**Finding the strain along [0001] under uniaxial stress at which Ti2SnC (P6_3/mmc) reaches a target volume per atom**

At which strain along [0001] under uniaxial stress the volume per atom of Ti2SnC (P6_3/mmc) comes to 14.40 Å³, within 0.02 Å³, is settled here by calculations with PBEsol in ABINIT. Only the settings -2, -1, 0, +1 and +2 % were available for the runs.

First, 0 % is tried, giving 14.57 Å³.

It is known that stretching a crystal usually gives it more volume. With the present value too high, the next run therefore uses -2 %, which yields 14.40 Å³.

The tolerance is satisfied at this point, which concludes the search.